Target band gap among crystals of three elements

This section searches 12 crystals of three elements for a band gap of 0.795 eV ± 0.100 eV. Calculations use rSCAN in GPAW, one candidate at a time. All structures had been relaxed beforehand using PBE. Mean atomic mass of the candidates, known in advance:

| candidate | structure | mean atomic mass (u) |
|---|---|---|
| GaInBi2 | P4_2/nmc | 150.63 |
| InAuO | P4/mmm | 109.26 |
| CsSnBr3 | cubic perovskite | 98.27 |
| AlGa5N6 | Cm | 38.30 |
| LaYO3 | P3m1 | 55.16 |
| AlCuS2 | I-42d | 38.66 |
| GaCuSe2 | I-42d | 72.80 |
| SiCO4 | Cmmm | 17.35 |
| Al2SbAs | Pmn2_1 | 62.66 |
| GaInSb2 | R3m | 107.02 |
| Cu6GeSn | Pmm2 | 71.58 |
| Al2SbP | Pmn2_1 | 51.67 |

Earlier results for crystals of three elements show that those with a higher mean atomic mass mostly have a smaller band gap. This guides the choice of candidates.

Candidate 1: InAuO, result 0.000 eV.

The value is too low. CsSnBr3, whose mean atomic mass is lower at 98.27 u, is calculated next and gives 0.817 eV.

The crystal sought has been found, after two runs.